The aim of this part of the work was to locate the pressure for which the change in volume per atom of CsRbPtCl6 (F-43m) equals -10.4 % within a tolerance of 0.7 %. The calculations were carried out with PBE in VASP. Since runs are possible only at 1.5, 3, 4.5 and 6 GPa, the answer is restricted to these values.

The first calculation, at 6 GPa, gives -23.3 %. With the first run at the edge of the range giving too low a value, the search could continue in one direction only, and the run at 4.5 GPa then gave -20.3 %. Although the change went the right way, it was too small, and the next calculation was therefore made further on, at 3 GPa. It yields -16.2 %. Drawing a straight line through the last two points suggests that the target is reached at roughly 0.9 GPa. At the nearest available setting, 1.5 GPa, the calculation yields -10.3 %. This is close enough to the target of -10.4 % to fall within the tolerance, which ended the search.